For Ru3WO8 (P2/m), which share of Ru replaced by Ir gives a volume per atom of 11.12 Å³, within 0.02 Å³? I find out by running PBE calculations in VASP. I can only run the calculations at 0, 33.3, 66.7 and 100 %, so the answer must be picked from these settings.

The first calculation is at 66.7 %. It gives 11.09 Å³. The value is below the target. With a single run I cannot tell the direction, so I try 33.3 % next and get 11.03 Å³. The result moved the wrong way, so I turn around and run at 100 %. I get 11.17 Å³. The search ends without a match. The target of 11.12 Å³ lies between the results for 66.7 % and 100 %, which are neighbours, yet both miss the tolerance. I report 66.7 % as the closest, with 11.09 Å³. Interpolating linearly between the two gives about 79 %.

All runs from this section appear in the table below, in the same order as I made them.

| share replaced (%) | volume per atom (Å³) |
|---|---|
| 66.7 | 11.09 |
| 33.3 | 11.03 |
| 100 | 11.17 |